### Search over pressure for a target minimum direct gap of Ca2Zn3O5 (Immm)

Target: a minimum direct gap of 1.288 eV (within 0.020 eV) for Ca2Zn3O5 (Immm). The pressure is varied and each setting is calculated with PBE in VASP. The answer is limited to the computed settings, which are 0, 4, 8 and 16 GPa.

A first calculation at 8 GPa yields 1.181 eV.

Below target, direction unknown: a run at 0 GPa gives 1.414 eV.

A linear estimate through the last two points gives about 4.3 GPa, so the next run is at 4 GPa. It yields 1.289 eV.

The result lies within the tolerance, and the search stops here.